Using PET-OMat-S in UPET, I searched for the share of As replaced by Sb at which the calculated lattice parameter a of GaAs (zinc blende) equals 5.75 Å to within 0.02 Å. Calculations can be carried out only at the following settings: 0, 25, 50, 75 and 100 %.

I began at 75 % and obtained 6.10 Å. With the result above the target and no direction yet known, I tried 50 % next, which gave 5.99 Å. Since the change was in the right direction but too small, I pushed further, to 25 %, and found 5.88 Å. The last step moved in the right direction but not far enough, so I went on to 0 %, which gave 5.76 Å. This lies within the tolerance around the target of 5.75 Å, so I ended the search after four runs.